# Solution: choosing the strain along [010] under uniaxial stress that gives Ga2In2Te3Se (Fmm2) its wanted mean nearest-neighbour distance

Sought is the strain along [010] under uniaxial stress that brings the mean nearest-neighbour distance of Ga2In2Te3Se (Fmm2) to 2.770 Å, to within 0.001 Å, as calculated with SevenNet-l3i5 in SevenNet. Only the following settings are available: 0, +1.5, +3 and +4.5 %.

To begin, +1.5 % is tried, giving 2.767 Å.

That is too low, and one run alone does not show which way to go, so a second run is made at +3 %. It gives 2.764 Å.

A straight line through the last two runs reaches the target at about 0.0 %. The nearest available setting is 0 %, which gives 2.770 Å.

The search therefore ends here, after three runs, with a result close enough to 2.770 Å.

All runs described above are listed below in the order in which they were made.

```
strain (%)  mean nearest-neighbour distance (Å)
1.5                                       2.767
3                                         2.764
0                                         2.770
```